Tuning the lattice parameter a of Ca (fcc) by share of Ca replaced by Li

The question is at which share of Ca replaced by Li the lattice parameter a of Ca (fcc) reaches 4.71 Å, within 0.06 Å. It is answered by calculations with PBEsol in SIESTA 5.4.2. At settings other than 0, 25, 75 and 100 %, no runs could be done.

The calculation at 25 % serves as a starting point and gives 5.24 Å.

The result exceeds the target, and one run alone does not show which way the setting should change. A second run at 75 % gives 4.72 Å.

The deviation from the target is now within the tolerance, and the search is concluded.